The goal is a maximum zone-centre phonon frequency without LO shift of 106.02 cm⁻¹, within 20.00 cm⁻¹, found among 9 crystals of space group R-3m. The maximum zone-centre phonon frequency without LO shift of each candidate is calculated in turn with PBEsol in GPAW 26.7.0. Earlier calculations give the volume per atom for each candidate:

```
candidate	volume per atom (Å³)
ZrAlC2	11.3
InBiTe2	31.9
Ge2SeS	20.2
TiVC2	9.3
BaZrN2	15.6
Mn2SeS	17.1
Cu5Pt3	13.1
Cd2SeS	20.9
LiBiTe2	28.5
```

We can use a trend seen before in crystals of space group R-3m: a larger volume per atom mostly comes with a lower maximum zone-centre phonon frequency without LO shift. It points to the next candidate.

Candidate one is ZrAlC2, which gives 633.02 cm⁻¹. The result is too high. We move to LiBiTe2, whose volume per atom is larger at 28.5 Å³, and get 205.98 cm⁻¹. Since the result is too high, we turn to InBiTe2, which has a larger volume per atom (31.9 Å³). It gives 104.67 cm⁻¹. That fits the target of 106.02 cm⁻¹. The crystal is found after three runs.